Our target is a bulk modulus of 53.60 GPa, with a tolerance of 4.00 GPa, somewhere among 13 crystals that contain barium. We calculate the candidates one by one with PBE in GPAW.

The table below lists the formation energy of every candidate, as known from earlier calculations.

```
candidate   structure  formation energy (eV/atom)
Ba2ZrTiO6       Fm-3m                     −3.1745
BaSrBi           Imm2                     −0.7668
BaPb3Te4        Pm-3m                     −0.7080
BaSrF4           R-3m                     −3.8725
BaScGeH         P-6m2                     −0.5460
Ba2LaNbO6       Fm-3m                     −2.9839
Ba2SnPbO6       Fm-3m                     −1.9116
BaAuBi       P6_3/mmc                     −0.8202
Ba2O3          I4_1md                     −2.0419
BaNaIn3P4       P-43m                     −0.2645
BaSrTiPbO6       Pmm2                     −2.3561
Ba2ZrTiO6        P4mm                     −3.1609
BaSrPb6         Fm-3m                     −0.3676
```

Among crystals that contain barium, a higher formation energy has mostly gone with a lower bulk modulus in earlier results, and the search uses this to choose the next candidate. The first candidate is Ba2ZrTiO6 (P4mm), and its bulk modulus comes out as 134.70 GPa. The target lies below this result, so the search continues with BaAuBi, which has a higher formation energy of −0.8202 eV/atom. It yields 38.99 GPa. Too low, so we choose a lower formation energy. The next candidate is Ba2O3 (−2.0419 eV/atom), which gives 55.21 GPa. With 55.21 GPa, Ba2O3 meets the target. In total we needed three runs.